Task: find which of 9 crystals of the NiAs type has a net spin moment per atom of 0.818 μB, within 0.030 μB. The net spin moment per atom is calculated for one candidate at a time with PBE in CP2K 2026.2. Structures used here come from an earlier relaxation with PBEsol.

The candidates and their densities of states near the Fermi level, as obtained in earlier calculations, are listed here.

```
candidate  DOS within 0.2 eV of the Fermi level (states/eV per atom)
FeSe                                                            1.00
MnSe                                                            0.59
CrAs                                                            0.55
CrSe                                                            0.64
CoPt                                                            0.98
CoPd                                                            0.99
VSe                                                             0.76
CoCu                                                            0.84
CrSb                                                            0.51
```

For crystals of the NiAs type, earlier results link a higher density of states near the Fermi level to a mostly smaller net spin moment per atom. The next candidate is chosen on that basis.

Run 1: CrAs, 1.249 μB. Too high. Moving to a higher density of states near the Fermi level, VSe (0.76 states/eV per atom) is calculated and yields 1.085 μB. The value exceeds the target. Next is CoCu, which has a higher density of states near the Fermi level (0.84 states/eV per atom). Result: 0.809 μB. The search ends here with this crystal. Total: three runs.